# Finding the biaxial strain in the (001) plane that gives ZrRu (CsCl type) the wanted density

For ZrRu (CsCl type), the biaxial strain in the (001) plane is varied until the density is 9.34 g/cm³ within 0.03 g/cm³. Each run is an LDA calculation in VASP. The settings open to us are limited to -2.4, -1.2, 0, +1.2 and +2.4 %.

A first calculation at 0 % yields 9.63 g/cm³. Current result too high, and stretching a crystal usually lowers its density, so the search moves to +2.4 %. Result: 9.33 g/cm³. This is within the tolerance, so the search ends.